## Strain along [100] under uniaxial stress required for a given uniaxial stress of SiO2 (rutile)

This entry determines the strain along [100] under uniaxial stress at which the uniaxial stress of SiO2 (rutile) reaches 2.2 GPa, within 0.5 GPa, using PBE calculations in SIESTA 5.4.2. Of all possible settings, only -1.6, -0.8, +0.8 and +1.6 % are covered by calculations.

The first run, at -0.8 %, gives -2.2 GPa.

The value so far is too low. Since more stretching needs more tensile stress, the next setting is +0.8 %, on the side this points to. It gives 2.3 GPa.

With 2.3 GPa at +0.8 %, the 2.2 GPa target is reached after two runs.